Selecting from crystals that contain silicon by maximum zone-centre phonon frequency without LO shift

Here we search 11 crystals that contain silicon for a maximum zone-centre phonon frequency without LO shift of 690.1 cm⁻¹ within 20.0 cm⁻¹. We run r2SCAN calculations in the unnamed code, one candidate after the other.

From earlier calculations we already know the volume per atom of every candidate. These values are collected in the following table.

```
candidate,structure,volume per atom (Å³)
Lu2CdSiO6,R-3,11.5
PdSiGe,I-4m2,17.1
Si3GeO8,C2/m,8.2
Si4Ge5Sn,I-4m2,22.6
Ba2SiO4,I4/mmm,14.0
YAl2Si2,P-3m1,20.0
BeAl2SiAs4,I-42m,20.9
Th2Si,I4/mcm,27.3
SiGe2,fluorite,19.3
HfSi4C5,I-4,11.3
HfSiSn2O8,Cmmm,11.0
```

We can use what is known about crystals that contain silicon. In earlier results, those with a larger volume per atom mostly had a lower maximum zone-centre phonon frequency without LO shift, and we choose the next candidate accordingly. We start with Lu2CdSiO6. Its maximum zone-centre phonon frequency without LO shift is 740.7 cm⁻¹. The result is above the target, so the next candidate should have a larger volume per atom. We take Ba2SiO4, whose volume per atom is 14.0 Å³, and get 696.8 cm⁻¹. This crystal meets the target of 690.1 cm⁻¹ within the tolerance, so it is the one we were looking for. The search took two runs.